In this exercise, the mean nearest-neighbour distance of 16 crystals of two elements is calculated candidate by candidate with LDA in the unnamed plane-wave code, until one is found at 1.959 Å within 0.030 Å. Each candidate's mean atomic mass is known already, and the table below lists it.

```
candidate    structure  mean atomic mass (u)
PdGe         NiAs type                 89.53
PtTe2        CdI2 type                150.09
MoB           I4_1/amd                 53.38
MnNi3       Cu3Au type                 57.75
BP         zinc blende                 20.89
BP                Fmm2                 20.89
SnS2             I-42d                 60.94
SiGe               R3m                 50.36
Mn3Ir         P6_3/mmc                 89.26
NiAs         NiAs type                 66.81
NbCu           WC type                 78.23
Ni3Mo             Pmmn                 68.01
NbTe         NiAs type                110.25
Hf2Zn           I4/mmm                140.79
RuSi       zinc blende                 64.58
LiZn            P4/mmm                 36.16
```

Since earlier results for crystals of two elements show that a higher mean atomic mass mostly accompanies a larger mean nearest-neighbour distance, we let the mean atomic mass guide the choice.

Starting with NiAs, we obtain 2.396 Å. The value lies above the target, which points to a crystal with a lower mean atomic mass. For BP (zinc blende), with 20.89 u, the result is 1.944 Å. The calculation for BP (zinc blende) gives 1.944 Å, within the tolerance of the target, and the search is complete after two runs.